### Share of As replaced by Sb as a means of setting the shear modulus of Al3Ga4InAs8 (Pm)

The aim here is to find the share of As replaced by Sb for which Al3Ga4InAs8 (Pm) has a shear modulus of 36.14 GPa, within 0.50 GPa, using PET-OMat-S calculations in UPET. Runs are limited to 0, 12.5, 50, 75 and 100 %, and no intermediate settings are available.

The initial calculation at 12.5 % yields 34.32 GPa.

This is too low, and a single run does not show which way to go, so a second run is made at 0 %. It gives 36.42 GPa.

The deviation from the target is now within the tolerance. In all, two runs were made.

Interpolated between the calculated points, 36.14 GPa is reached at about 1.7 %.